**Selection among crystals that contain caesium by band gap**

Objective: identify which of 16 crystals that contain caesium has a band gap of 2.223 eV, within 0.200 eV. The band gap is calculated with HSE06@PBE in GPAW, one candidate at a time. Structural relaxation was done separately, with PBEsol, prior to these calculations. Known mean atomic mass for all candidates:

| candidate | structure | mean atomic mass (u) |
|---|---|---|
| Cs4MgAs2Cl12 | R-3m | 59.5 |
| Cs2LiSbI6 | Fm-3m | 115.6 |
| Cs2HgSe | Heusler | 136.3 |
| Cs2SiAsP | Ima2 | 80.0 |
| Cs4ZnHgCl8 | Pm | 77.2 |
| CsTlICl | P4mm | 124.9 |
| Cs2NaF3 | P-3m1 | 57.6 |
| Cs2ZnCdO3 | Pc | 70.2 |
| Cs2BaSnBr5Cl | Amm2 | 95.7 |
| Cs2NaLiH4O4 | Cm | 30.3 |
| CsRbSCl6 | F-43m | 51.5 |
| CsPbBr3 | I4/mcm | 116.0 |
| CsAlF4 | P4/mmm | 39.3 |
| CsInS3 | P2_1/c | 68.8 |
| Cs2NaBiF6 | P4/mmm | 61.2 |
| Cs3Sb2Cl9 | P321 | 68.7 |

Among crystals that contain caesium, mean atomic mass and band gap mostly move in opposite directions in earlier results: a higher mean atomic mass goes with a smaller band gap. The search uses this.

Cs4MgAs2Cl12 is calculated first. Its band gap is 4.141 eV. To bring the value down, a crystal with a higher mean atomic mass is taken: Cs2BaSnBr5Cl, at 95.7 u. Its result is 2.536 eV. The result is above the target, so the next candidate has a higher mean atomic mass: Cs2LiSbI6, at 115.6 u. It gives 2.232 eV. This crystal is the one sought. The search is complete.